Calculations with PBEsol in VASP 6.6.1 are used to determine the thickness of a film with (100) faces at which the mean nearest-neighbour distance of Pt2Si (I4/mmm) equals 2.419 Å, within 0.001 Å. Only a limited set of settings is available for the calculations, namely 3.9, 5.9, 7.9 and 9.8 Å.

First, the calculation is carried out at 3.9 Å. The result is 2.410 Å. The first run was made at the extreme setting, and the value obtained is too low. Only settings on one side remain, so 7.9 Å is taken next. It gives 2.431 Å.

The results at 3.9 Å and 7.9 Å bracket the target. A run is therefore made at 5.9 Å, between the two, and 2.419 Å is found. This value is accepted, as it lies within the tolerance of the target.

For reference, every run is summarized below in the order of execution.

```json
[
  {"thickness (Å)": 3.9, "mean nearest-neighbour distance (Å)": 2.410},
  {"thickness (Å)": 7.9, "mean nearest-neighbour distance (Å)": 2.431},
  {"thickness (Å)": 5.9, "mean nearest-neighbour distance (Å)": 2.419}
]
```